**The band gap of crystals of space group R3m that contain phosphorus and a search for a target value**

This search covers 10 crystals of space group R3m that contain phosphorus. The target band gap is 0.424 eV, with a tolerance of 0.040 eV. One candidate at a time is calculated with AM05, using VASP 6.6.1. The structures used here were not relaxed with the same method. Their relaxation had been done with r2SCAN.

The table below lists the mean atomic mass of each candidate. These values are already known.

```
candidate   mean atomic mass (u)
Y2MgP2Br2                   60.6
B5SbAs3P                    43.2
Ga5SbAsP3                   63.8
Ga5SbAs3P                   72.6
In5SbAsP3                   86.4
Al5SbAs3P                   51.2
AlBiAsP                     85.5
Y2ZnP2Br2                   66.4
AlGa2In2P5                  55.1
In5SbAs3P                   95.2
```

We use a rule from earlier results for crystals of space group R3m that contain phosphorus. In these crystals, the band gap mostly falls as the mean atomic mass rises. So a higher mean atomic mass points to a smaller band gap.

Y2ZnP2Br2 is the first candidate. It gives a band gap of 0.145 eV.

The value is too low. We therefore choose a crystal with a lower mean atomic mass. That crystal is Al5SbAs3P, with 51.2 u. It gives 0.417 eV.

This crystal meets the target within the tolerance. No further candidates are needed.